### Screening crystals of space group P4/mmm for a chosen c-axis Drude plasma energy

Among 12 crystals of space group P4/mmm, one with a c-axis Drude plasma energy of 4.32 eV, within 0.20 eV, is sought. Candidates are calculated one at a time with r2SCAN in VASP 6.6.1.

Earlier calculations give the Fermi velocity of each candidate:

| candidate | mean Fermi velocity (×10⁵ m/s) |
|---|---|
| InAg2Sn | 11.901 |
| TiAl3 | 4.252 |
| La2CuAu | 4.627 |
| CuAu | 11.735 |
| CuMo | 5.919 |
| In2Rh | 7.438 |
| La2CuAg | 4.237 |
| In2Co | 5.047 |
| TiAl | 4.099 |
| TiAlRu2 | 4.013 |
| InAg2Au | 12.363 |
| Sc2ZnGa | 3.870 |

The choice is guided by earlier results for crystals of space group P4/mmm: where the Fermi velocity is higher, the c-axis Drude plasma energy is mostly higher as well.

The first candidate is Sc2ZnGa, with a c-axis Drude plasma energy of 3.96 eV. Too low. Moving to a higher Fermi velocity, the next candidate is La2CuAu (4.627 ×10⁵ m/s), which yields 4.75 eV. The last two results, joined by a straight line, suggest a Fermi velocity of about 4.215 ×10⁵ m/s. Among the rest, La2CuAg (4.237 ×10⁵ m/s) is nearest. It gives 4.24 eV. This crystal is the one looked for, found after three runs.